At which biaxial strain in the (100) plane does the in-plane stress of Cd3PbSe4 (Cm) reach -1.74 GPa, within 0.20 GPa? Calculations with LDA in VASP are used to find out. The accessible settings are limited to -2.4, -1.2, +1.2 and +2.4 %.

Run one is made at +1.2 % and gives 0.83 GPa. The current result is too high, and more stretching needs more tensile stress. This points to -2.4 % as the next setting. The run there gives -1.72 GPa. The search ends here, after two runs. The result is within the tolerance.